Which of 10 crystals of space group Cc has a mean nearest-neighbour distance of 2.5997 Å, within 0.0300 Å? Calculations in UPET 0.3.1 with PET-MAD-S 1.6 answer this, one candidate after another. Before the search, the mean atomic mass is known for all candidates. Here are the values.

| candidate | mean atomic mass (u) |
|---|---|
| SiGeAs2O | 53.3 |
| BaSeS | 82.8 |
| HfSi2N4 | 41.5 |
| Ga2TeSeS | 75.6 |
| GaAgSeS | 72.2 |
| SiO2 | 20.0 |
| B3SbAs2 | 50.7 |
| In2Se3 | 93.3 |
| Ga2O3 | 37.5 |
| Ga2Se3 | 75.3 |

Earlier results for crystals of space group Cc help here. In them, mean atomic mass and mean nearest-neighbour distance mostly increase together. The choice of candidate follows from this.

HfSi2N4 is the first candidate. It gives a mean nearest-neighbour distance of 1.7566 Å. This result is too low. A crystal with a higher mean atomic mass is tried next. That is In2Se3, with a mean atomic mass of 93.3 u. It gives 2.5866 Å. The result lies within the tolerance. So this is the crystal sought.